One of 12 crystals that contain aluminium is wanted whose estimated Vickers hardness is 3.97 GPa within 0.50 GPa. The estimated Vickers hardness comes from PET-OMat-S runs in UPET 0.3.1, one crystal per run. Table: volume per atom of each candidate, from earlier calculations.

```
candidate     structure  volume per atom (Å³)
AlBSb2            P-4m2                24.124
AlGa4As5            I-4                23.762
AlGa3In2N6           Pm                12.960
Al4P3N            P-43m                17.737
AlGa2B3N6          P31m                 8.651
Al2InSbAs2         Imm2                27.501
Al3GaSbAs2P          Cm                24.425
AlGaIn8As8P2         Pm                27.789
Al2In4Sb3As3         Cm                30.686
Al3In2As5           R3m                25.844
Al2Ga2Sb3P         Cmm2                27.608
Al3Ga4N7            R3m                11.276
```

Guide for the choice: in earlier results for crystals that contain aluminium, the estimated Vickers hardness was mostly lower where the volume per atom was larger. The first candidate is Al2Ga2Sb3P, with an estimated Vickers hardness of 4.68 GPa. The value exceeds the target, so the next candidate has a larger volume per atom. AlGaIn8As8P2, at 27.789 Å³, gives 4.31 GPa. That is the crystal sought. Search complete after two runs.